## A search through crystals that contain fluorine for a wanted formation energy

In this section I try to find which of 11 crystals that contain fluorine has a formation energy of -3.012 eV/atom to within 0.090 eV/atom, calculating the formation energy of one candidate after another with rVV10 in VASP 6.6.1. The table below gives the mean nearest-neighbour distance for each candidate, taken from earlier calculations.

\begin{tabular}{lr}
\hline
candidate & mean nearest-neighbour distance (Å) \\
\hline
PTeH2C8F3 (P-1) & 1.380 \\
PH2SeC8F3 (P-1) & 1.366 \\
Y2PF3 (Cmmm) & 2.279 \\
PbH22C16Br6N2F2 (P-1) & 1.343 \\
PH2C8SF3 (P-1) & 1.356 \\
HfSnN2F2 (P-4m2) & 2.151 \\
HfTiN2F2 (P-4m2) & 2.117 \\
ZrHfN2F2 (P-4m2) & 2.249 \\
PH2C8OF3 (P-1) & 1.324 \\
SnH22C16Br6N2F2 (P-1) & 1.337 \\
HfMoN2F2 (P-4m2) & 2.185 \\
\hline
\end{tabular}

The choice of candidates was guided by earlier results for crystals that contain fluorine, which show that those with a larger mean nearest-neighbour distance mostly have a lower formation energy. The first calculation was done for PH2C8SF3, and the result is -0.354 eV/atom. This is too high, so the next candidate should have a larger mean nearest-neighbour distance: Y2PF3, with a mean nearest-neighbour distance of 2.279 Å, which gives -3.032 eV/atom. This meets the target of -3.012 eV/atom within the tolerance, so the search ends with this crystal after two runs.